Finding the biaxial strain in the (001) plane at which AlB2N3 (P-4m2) reaches a target mean nearest-neighbour distance

The question addressed here is the biaxial strain in the (001) plane needed for the mean nearest-neighbour distance of AlB2N3 (P-4m2) to reach 1.6693 Å within 0.0006 Å. It is answered by PBEsol calculations run in Quantum ESPRESSO 7.5. Calculations are available only at 0, +0.5, +1 and +1.5 %.

The search starts at 0 %, where the result is 1.6610 Å. So far the value is too low. It is known that stretching a crystal usually moves its atoms apart. The next run accordingly used +0.5 % and obtained 1.6651 Å. A straight line through the last two runs reaches the target at about +1.01 %. The nearest available setting is +1 %, which gives 1.6691 Å. This satisfies the tolerance around the target 1.6693 Å, and the search concludes after three runs.